### Target transverse speed of sound within crystals that contain sulfur

Among 11 crystals that contain sulfur, one with a transverse speed of sound of 1.877 km/s within 0.090 km/s is sought. PBE+D4 calculations in CP2K 2026.2, one candidate at a time.

The mean nearest-neighbour distance of the candidates, from earlier calculations:

| candidate | structure | mean nearest-neighbour distance (Å) |
|---|---|---|
| ZnHgS2 | P-4m2 | 2.4023 |
| Cd4Se3S | P-43m | 2.6019 |
| Cd2SeS | P-4m2 | 2.5858 |
| Zn3HgSe2S2 | P3m1 | 2.4176 |
| Li2S | antifluorite | 2.4411 |
| CdHgTeS | Pmm2 | 2.6443 |
| La2Se2S | P-6m2 | 2.9007 |
| Li4SeS | R-3m | 2.4860 |
| Zn2SeS | P-4m2 | 2.3744 |
| CdS | zinc blende | 2.5517 |
| Cd4SeS3 | P-43m | 2.5690 |

In earlier results for crystals that contain sulfur, mean nearest-neighbour distances and transverse speeds of sound mostly move in opposite directions: a larger mean nearest-neighbour distance usually means a lower transverse speed of sound. This guides the choice. The first candidate, Zn2SeS, gives 2.516 km/s. Above the target, so a larger mean nearest-neighbour distance is tried next. Li4SeS, at 2.4860 Å, gives 3.612 km/s. Contrary to the rule of thumb, Li4SeS moved the result away from the target. Something besides mean nearest-neighbour distance matters here. The search goes on. As the value exceeded the target, Cd4Se3S, whose mean nearest-neighbour distance is larger at 2.6019 Å, was calculated next and gave 1.625 km/s. By a straight line through the last two results, the target lies near a mean nearest-neighbour distance of 2.5872 Å. Cd2SeS, at 2.5858 Å, comes nearest and gives 1.695 km/s. Since the result falls short, the next pick has a smaller mean nearest-neighbour distance: CdS at 2.5517 Å, yielding 1.849 km/s. Match found after five runs: this crystal meets 1.877 km/s within tolerance.